This entry follows a search among 11 crystals of space group Pmn2_1 for a Debye temperature of 572 K, to within 30 K. Each candidate was calculated in turn with PBEsol in Quantum ESPRESSO 7.5. For each candidate the mean atomic mass is already known. It is listed here.

| candidate | mean atomic mass (u) |
|---|---|
| HgCdSe2 | 117.7 |
| Al2PN | 24.7 |
| InHO2 | 37.0 |
| FeSeS | 55.6 |
| NiPdSi2 | 55.3 |
| Al2AsP | 40.0 |
| AlInAs2 | 72.9 |
| GaInS2 | 62.2 |
| AlHO2 | 15.0 |
| GaHO2 | 25.7 |
| B2PN | 16.7 |

Earlier results for crystals of space group Pmn2_1 show that those with a higher mean atomic mass mostly have a lower Debye temperature. This guides the choice of the next candidate.

A first calculation for HgCdSe2 yields a Debye temperature of 160 K.

That is too low, so a crystal with a lower mean atomic mass comes next: AlInAs2, with a mean atomic mass of 72.9 u. It gives 295 K.

Below the target, so the search turns to a lower mean atomic mass. For NiPdSi2, with a mean atomic mass of 55.3 u, the result is 447 K.

A linear estimate from the last two results points to a mean atomic mass near 40.8 u. The closest remaining candidate is Al2AsP, at 40.0 u, which yields 436 K.

Here Al2AsP moved the result away from the target, against expectation from the rule of thumb. The mean atomic mass alone does not settle it, and we go on. Since the value is too low, the next candidate should have a lower mean atomic mass. That is Al2PN, at 24.7 u, and it yields 584 K.

That settles it. This crystal is the one looked for, after five runs in total.